Here's the question. At what biaxial strain in the (001) plane does the band gap of CdTe (zinc blende) reach 0.608 eV, within 0.005 eV? We answer it with PBEsol calculations in VASP 6.6.1. Runs are possible at 0, +0.5, +1 and +1.5 %. That's the full list.

The first run is at 0 %, and it gives 0.646 eV. The first run used the extreme setting. Its value came out too high. That leaves one direction. We try +1 % and get 0.576 eV. The straight line through the last two results reaches the target near +0.54 %. So next is +0.5 %, the closest we have. That gives 0.610 eV. Target met. At +0.5 % the result is 0.610 eV, after three runs in total.